Dependence of the lattice parameter a of SrZrO3 (cubic perovskite) on pressure

For SrZrO3 (cubic perovskite), the pressure is sought that gives a lattice parameter a of 4.117 Å, with a tolerance of 0.004 Å. All runs use PET-OMat-S+D3(BJ) in UPET. The protocol allows calculations at 0, 2.5, 5 and 7.5 GPa and at no intermediate or further settings.

Run 1, at 0 GPa, gives 4.150 Å. At this stage the result is too high, and pressure usually shortens the lattice parameters. Setting 2.5 GPa is therefore run next. It gives 4.129 Å. Estimate (straight line through the last two runs): about 3.9 GPa. Next run at 5 GPa, nearest available. Result: 4.109 Å. No setting meets the tolerance. The target of 4.117 Å lies between the results for the neighbouring settings 2.5 GPa and 5 GPa, but neither result is close enough. The nearer is 5 GPa, with 4.109 Å. A straight line between the two results reaches the target at about 4.0 GPa.